To find the biaxial strain in the (001) plane that brings the mean nearest-neighbour distance of WO3 (ReO3 type) to 1.908 Å, within a tolerance of 0.001 Å, a sequence of PBEsol calculations was run with VASP. In practice this question can only be addressed at -1, -0.5, 0, +0.5 and +1 %, since these are the only settings at which runs are possible.

A calculation at 0 % provides the starting value of 1.904 Å. The result so far was too low, and since stretching a crystal usually moves its atoms apart, the next run used +0.5 %, which gave 1.908 Å. Since this meets the target of 1.908 Å within the tolerance, the search ended here, having required two runs in all.